**Selection by band gap within crystals of space group C2/m**

This section reports on a search among 11 crystals of space group C2/m for one with a band gap of 0.533 eV, with a tolerance of 0.100 eV. Each candidate is calculated in turn with PBE+D3 in GPAW. The structures used here were relaxed beforehand with PBE+D3(BJ). The known values of mean atomic mass for the candidates are collected in the table below.

```
candidate	mean atomic mass (u)
MgZnH4O4	15.77
As2Se3	77.35
MgHgS10	45.46
CuAsBr4	76.35
As2Te3	106.53
Bi4AsTe4I	154.81
CdHgCl4	75.80
InSe	96.90
MgZnCl4	38.58
AsP2	45.62
SnSeS	76.58
```

Among crystals of space group C2/m, earlier results indicate that a higher mean atomic mass mostly goes with a smaller band gap. The selection of candidates is guided accordingly.

1. The first candidate is CdHgCl4, whose band gap comes out as 2.423 eV.
2. The last result is too high, so a crystal with a higher mean atomic mass was taken next: As2Te3, with a mean atomic mass of 106.53 u. It gave 0.152 eV.
3. A linear estimate from the last two results suggests a mean atomic mass of roughly 101.37 u. The closest remaining candidate is InSe, with 96.90 u, whose calculation yielded 0.551 eV.

This crystal is therefore the one sought, and the search is concluded after three runs.